Calculations with PBEsol, done in Quantum ESPRESSO, are used to find the pressure at which the density of Si5Pb3C4 (P3m1) comes to 7.16 g/cm³, within a tolerance of 0.04 g/cm³. For reference, the available settings are 0, 4, 8 and 12 GPa, and no others.

A first run is made at 0 GPa. The result is 6.62 g/cm³. The current value is too low. From physics, pressure raises the density, so the search steps to 8 GPa. This gives 7.14 g/cm³. That is close enough to the target of 7.16 g/cm³, and the search stops here.